At which biaxial strain in the (001) plane does the volume per atom of NiF2 (rutile) reach 10.78 Å³, within 0.02 Å³? This section answers the question with PBEsol calculations in the unnamed plane-wave code. Keep in mind that the settings are fixed in advance. Only -1.6, -0.8, 0, +0.8 and +1.6 % can be used.

The first run, at 0 %, gives 10.88 Å³. At this point the value is too high. It is known that stretching a crystal usually gives it more volume, so the search moves to -1.6 %. The result there is 10.69 Å³.

If we draw a straight line through the last two results, it meets the target at roughly -0.84 %. We use the closest setting, -0.8 %, and obtain 10.79 Å³. With this result close enough to 10.78 Å³, the search ends after three runs.